For PbAs2S4 (Pnma), the pressure is to be found at which the minimum direct gap equals 0.791 eV within 0.007 eV. Runs are made with PBE in GPAW 26.7.0. No settings other than 0, 1.5, 3 and 6 GPa are available for runs.

Starting at 0 GPa, the calculation yields 0.932 eV. The first run was made at an extreme of the available settings, and the value obtained was too high. Only the settings on one side therefore remain, and 3 GPa is taken next. It gives 0.845 eV. From a straight line through the two latest points, the target is expected at about 4.9 GPa. A run at 6 GPa, the nearest possible setting, gives 0.794 eV. The target of 0.791 eV is thus reached within the tolerance, and the search ends here.